Search over strain along [100] under uniaxial stress for AlGa3AsP3 (Amm2): the transverse strain should come to 0.294 % within 0.050 %. Calculations: PBE, VASP 6.6.1. Calculations can be done at -2.4, -1.2, +1.2 and +2.4 % only.

Run 1 at +1.2 % yields -0.265 %.

The last result is too low, and a crystal that is stretched in one direction usually shrinks across it. The next run therefore uses -1.2 % and gives 0.265 %. This is within the tolerance, so the search ends.